## How the thickness of a hydrogen-capped film with (110) faces controls the ionisation energy of SiGe (zinc blende)

We want the thickness of a hydrogen-capped film with (110) faces at which SiGe (zinc blende) has an ionisation energy of 4.71 eV, give or take 0.03 eV. To find it we run r2SCAN calculations with GPAW 26.7.0. We're limited here, because the only settings available for a run are 3.9, 7.8, 11.7 and 15.7 Å.

First we try 3.9 Å. That gives 5.15 eV. The first run lay at the limit of the available settings, and its value is too high. Of the settings left, 11.7 Å is taken next. The result is 4.60 eV. The results at 3.9 Å and 11.7 Å bracket the target. Running at 7.8 Å, between the two, gives 4.72 eV. So 7.8 Å is the setting we were after, with 4.72 eV against a target of 4.71 eV. That took three runs.

Here are all of those runs again, listed in the order we did them.

| thickness (Å) | ionisation energy (eV) |
|---|---|
| 3.9 | 5.15 |
| 11.7 | 4.60 |
| 7.8 | 4.72 |